There are 11 crystals of space group R-3 to choose from. The aim is a longitudinal speed of sound of 7.2 km/s, within 0.1 km/s. Candidates are calculated one after the other with PBE in VASP.

Earlier calculations give the mean nearest-neighbour distance of each candidate. The table lists them.

<table>
<tr><th>candidate</th><th>mean nearest-neighbour distance (Å)</th></tr>
<tr><td>KSbO3</td><td>2.1460</td></tr>
<tr><td>W3MoO12</td><td>1.9134</td></tr>
<tr><td>Ti2SnPbO6</td><td>2.0087</td></tr>
<tr><td>ZnPbCl6</td><td>2.5012</td></tr>
<tr><td>Li2TaSbO6</td><td>1.9821</td></tr>
<tr><td>Al2O3</td><td>1.8648</td></tr>
<tr><td>AlInS3</td><td>2.4487</td></tr>
<tr><td>SiSn3O8</td><td>1.9225</td></tr>
<tr><td>ZnGeCl6</td><td>2.3680</td></tr>
<tr><td>La2SnPbO6</td><td>2.2069</td></tr>
<tr><td>KBiO3</td><td>2.2511</td></tr>
</table>

We use a rule from earlier results for crystals of space group R-3. In these crystals, the longitudinal speed of sound mostly falls as the mean nearest-neighbour distance rises. So a larger mean nearest-neighbour distance points to a lower longitudinal speed of sound.

The first crystal tried is Al2O3. The result is 9.8 km/s. This result is too high. A crystal with a larger mean nearest-neighbour distance is tried next. That is KSbO3, with a mean nearest-neighbour distance of 2.1460 Å. It gives 5.0 km/s. The last two results define a straight line. That line reaches the target at a mean nearest-neighbour distance of about 2.0171 Å. Of the candidates left, Ti2SnPbO6 is nearest (2.0087 Å). It yields 5.0 km/s. The result is too low. The search moves to a smaller mean nearest-neighbour distance. The next candidate is W3MoO12, at 1.9134 Å. It yields 7.2 km/s. This crystal meets the target within the tolerance. No further candidates are needed.